**Target entropy at 298 K in crystals that contain tellurium**

Which of 13 crystals that contain tellurium has an entropy at 298 K within 0.70 J/(K·mol of atoms) of 52.10 J/(K·mol of atoms)? Candidates are calculated one by one with PBEsol in Quantum ESPRESSO 7.5.

Known values of mean atomic mass for all candidates are listed here.

```
candidate    structure  mean atomic mass (u)
ZnTe       zinc blende                    96
Ca4Te3Se         Pm-3m                    78
MgTe         rock salt                    76
TlAgTe            Pnma                   147
MgCdTe2            R3m                    98
ZnCdTe2          P-4m2                   108
Sr2TeS          P4/mmm                    84
NaLi3Te2         Pn-3m                    50
ZrTe           WC type                   109
Ba4TeS3          Pm-3m                    97
Be2TeSe          P-4m2                    56
InTe              Immm                   121
CdHgTeSe          Pmm2                   130
```

For crystals that contain tellurium, earlier results link a higher mean atomic mass with a higher entropy at 298 K in most cases. Candidates are picked on that basis.

1. ZnTe is calculated first and gives 40.79 J/(K·mol of atoms).
2. The value falls short of the target, so the search moves to a higher mean atomic mass. CdHgTeSe, at 130 u, gives 48.87 J/(K·mol of atoms).
3. Joining the two most recent results by a straight line indicates a mean atomic mass of about 144 u. Among those left, TlAgTe (147 u) lies nearest and gives 56.67 J/(K·mol of atoms).

The search ends without a match. Judging from the results so far and the rule guiding the search, the wanted crystal should have a mean atomic mass between 130 u and 147 u, but none of the remaining candidates falls in that range. The closest result was that of CdHgTeSe, at 48.87 J/(K·mol of atoms).